This brief looks among 13 films with (101) faces for one with an ionisation energy of 4.71 eV, with a tolerance of 0.20 eV. Runs use HSE06@PBE in GPAW 26.7.0, one candidate at a time. The geometries come from an earlier relaxation with r2SCAN.

Earlier calculations give the band gap of each candidate:

```
candidate      crystal structure              film  band gap (eV)
Bi2SeO2(101)              I4/mmm            11.1 Å           2.15
Hf2N2O(101)               I4/mmm            11.2 Å           3.55
PtS(101)                P4_2/mmc            12.1 Å           1.36
MgF2(101)                 rutile             5.2 Å           8.31
SiGe2(101)              I4_1/amd  11.6 Å, H-capped           1.62
ZnGa2S4(101)               I-42m             9.3 Å           3.20
ZnIn2Se4(101)              I-42m            10.2 Å           1.92
RbInTe2(101)              I4/mcm             8.5 Å           2.15
NaReO4(101)               I4_1/a             9.8 Å           5.43
NaMgSb(101)               P4/nmm            11.8 Å           1.12
Na4SeS(101)               P4/mmm             3.8 Å           3.02
InTlTe2(101)              I4/mcm            10.9 Å           1.36
GeO2(101)                 rutile             4.8 Å           5.27
```

Among films with (101) faces, a larger band gap has mostly gone with a higher ionisation energy in earlier results. This guides which candidate I try next.

The search begins with RbInTe2(101), with an ionisation energy of 5.11 eV.

That is too high, so I turn to a crystal with a smaller band gap: SiGe2(101), at 1.62 eV. It gives 4.74 eV.

This crystal fits the requirement. Search complete.